# A crystal with a chosen degree of spin polarisation near the Fermi level among crystals of four elements

We looked for a crystal among 8 crystals of four elements whose degree of spin polarisation near the Fermi level is 61 %, within 2 %, calculating one candidate at a time using PBE+D3(BJ) in VASP 6.6.1. For each candidate the mean atomic mass is already known. It is listed here.

```
candidate,structure,mean atomic mass (u)
V2BrClO2,Pmm2,41.5
MgTiP2Te6,C2,90.0
ReWSe2S2,P-6m2,98.7
MgTiP2S6,C2,32.6
ReMoSe2S2,P-6m2,84.0
VWSe2S2,P3m1,76.1
VMoSe3S,P3m1,69.3
MgTiP2Se6,C2,60.8
```

For crystals of four elements, previous calculations suggest a simple rule: where the mean atomic mass is higher, the degree of spin polarisation near the Fermi level is mostly lower. The next candidate is picked accordingly. The search begins with ReMoSe2S2, which gives 7 %. Since the value is too low, the next candidate should have a lower mean atomic mass. That is V2BrClO2, at 41.5 u, and it yields 100 %. A linear estimate from the last two results points to a mean atomic mass near 59.3 u. The closest remaining candidate is MgTiP2Se6, at 60.8 u, which yields 62 %. The search is finished: this is the crystal that was sought, found after three runs.